The target is a density of 6.95 g/cm³, with a tolerance of 0.10 g/cm³. There are 16 crystals of space group Pm that contain sulfur to choose from. We calculate them one at a time, with PBE+D3(BJ) in VASP. Before starting, look at the mean atomic mass. The table gives it for all candidates.

```
candidate   mean atomic mass (u)
NbRe3Se4S4                    91
Ta2W2Se3S5                    94
Mo4TeSe6S                     85
Sb4Te5S                      116
Bi4Se5S                      126
HfPt3Se5S3                   105
Sn4Te5SeS2                   105
TaWSe2S2                      98
Ga4In4Se7S                    83
Re4Se3S5                      95
ReMo3Se4S4                    77
W3MoTe6S2                    123
Mo4Se5S3                      73
Pt2TeSe2S                    118
VW3Se6S2                      95
Mo2Sn2SeS7                    61
```

Earlier results for crystals of space group Pm that contain sulfur show a trend. Those with a higher mean atomic mass mostly have a higher density. We use this to guide our choice. Our first choice is Ta2W2Se3S5. For it we obtain 8.19 g/cm³. This result is too high. So we pick a crystal with a lower mean atomic mass. We choose ReMo3Se4S4, whose mean atomic mass is 77 u. It gives 6.92 g/cm³. This crystal is the one we wanted. The search ends after two runs.